The aim is to identify which of 11 films that contain vanadium has a density of states near the Fermi level of 0.56 states/eV per atom, within 0.02 states/eV per atom. The density of states near the Fermi level is calculated for one candidate at a time with r2SCAN in VASP 6.6.1.

The following values of mean nearest-neighbour distance were taken from earlier calculations on the candidates.

```
candidate      crystal structure    film  mean nearest-neighbour distance (Å)
Ti2VMoN2(100)               Imm2   6.0 Å                                1.974
V3B2(100)                 P4/mbm  11.4 Å                                2.042
V3S4(0001)                P6_3/m   4.8 Å                                2.260
Ti4VN5(001)                 Immm   7.4 Å                                2.014
V2RuMo(110)              Heusler   4.2 Å                                2.437
Nb2VCN2(001)              I4/mmm   6.7 Å                                2.096
VO2(100)                P4_2/mnm   4.5 Å                                1.797
TaVRu2(110)               P4/mmm   4.1 Å                                2.537
V2SiC(11-20)                R-3m   4.3 Å                                2.062
V2In(110)                 I4/mmm  11.2 Å                                2.526
VC(001)                rock salt  10.3 Å                                2.013
```

Among films that contain vanadium, a larger mean nearest-neighbour distance has mostly been found together with a higher density of states near the Fermi level in earlier results, and the search is guided accordingly.

The search begins with V2In(110), giving 0.93 states/eV per atom.

As the last result is too high, Nb2VCN2(001), with a smaller mean nearest-neighbour distance (2.096 Å), was calculated next and gave 0.61 states/eV per atom.

A straight line through the last two results put the target at a mean nearest-neighbour distance of about 2.029 Å. Of the remaining candidates, V3B2(100) came nearest (2.042 Å) and gave 0.56 states/eV per atom.

The target of 0.56 states/eV per atom is thereby met within the tolerance, and this crystal is identified as the one sought.